This section seeks the strain along a shortest lattice vector under uniaxial stress that brings the minimum direct gap of SnS2 (single layer) to 1.65 eV within 0.01 eV, using a series of PBE calculations in SIESTA 5.4.2. The set of settings at which calculations were possible is limited to 0, +1, +2 and +4 %.

The first calculation, at 0 %, gives 1.75 eV.
A value that is too high at an extreme setting leaves only one direction open. Accordingly, +2 % was examined next, and it gave 1.73 eV.
Since the last step fell short, the next run proceeds further in the same direction, to +4 %. It gives 1.65 eV.
The target is thus reached within the tolerance, and the search ends here.

A summary of all runs, in the sequence in which they were made, is provided below.

| strain (%) | minimum direct gap (eV) |
|---|---|
| 0 | 1.75 |
| 2 | 1.73 |
| 4 | 1.65 |